I want to find the pressure at which the lattice parameter c of BaSrTi2O6 (Pmm2) reaches 3.849 Å, within 0.004 Å, using PET-OMAD-S+D3(BJ) calculations in UPET 0.3.1. Runs are possible at 0, 3, 6 and 9 GPa and at no other setting.

First setting tried: 0 GPa. Result: 3.919 Å. The current value is too high, and pressure usually shortens the lattice parameters. That points me to 6 GPa, which came out at 3.865 Å. By a straight line through the last two results, the target lies at about 7.8 GPa. I ran the nearest setting, 9 GPa, and got 3.848 Å. This is within tolerance, so the search ends after three runs.